Search among films with (010) faces that contain silicon for a given density of states near the Fermi level

Aim: to find which of 11 films with (010) faces that contain silicon has a density of states near the Fermi level of 0.756 states/eV per atom, within 0.020 states/eV per atom. The density of states near the Fermi level is calculated with PBE in VASP, one candidate at a time.

Earlier calculations give the following values of mean nearest-neighbour distance for the candidates.

```
candidate,crystal structure,film,mean nearest-neighbour distance (Å)
ScNbSi2(010),Pmc2_1,5.2 Å,2.53
Co2Si(010),Pnma,3.7 Å,2.37
NiPtSiGe(010),P2_1/m,5.4 Å,2.33
VW3Si8(010),Immm,11.8 Å,2.55
Ni3Pd2PtSi3(010),Amm2,5.3 Å,2.34
NiSi(010),Pnma,6.8 Å,2.27
Zr3Ru2WSi3(010),Amm2,5.9 Å,2.57
CoAgSi2(010),Pmn2_1,13.0 Å,2.36
TiTaSi4(010),Amm2,5.3 Å,2.50
NiPdSi2(010),Pmc2_1,11.9 Å,2.35
CoNiSi2(010),Pmn2_1,15.6 Å,2.28
```

Among films with (010) faces that contain silicon, earlier calculations indicate that a larger mean nearest-neighbour distance usually goes with a higher density of states near the Fermi level, and the search is guided accordingly.

First to be calculated is Co2Si(010), with 1.105 states/eV per atom. This is too high, so a crystal with a smaller mean nearest-neighbour distance is taken next: NiSi(010), with 2.27 Å. It gives 0.409 states/eV per atom. Joining the two latest results by a straight line places the target near a mean nearest-neighbour distance of 2.32 Å. NiPtSiGe(010), with 2.33 Å, is the nearest remaining candidate and yields 0.577 states/eV per atom. Linear estimate from the last two results: a mean nearest-neighbour distance of about 2.39 Å. The closest candidate left is CoAgSi2(010), at 2.36 Å, which gives 0.608 states/eV per atom. No crystal was found to meet the target of 0.756 states/eV per atom. According to the rule governing the search and the values obtained so far, the required mean nearest-neighbour distance lies between 2.36 Å and 2.37 Å, and none of the untried candidates lies within that span. Closest recorded value: 0.608 states/eV per atom, for CoAgSi2(010).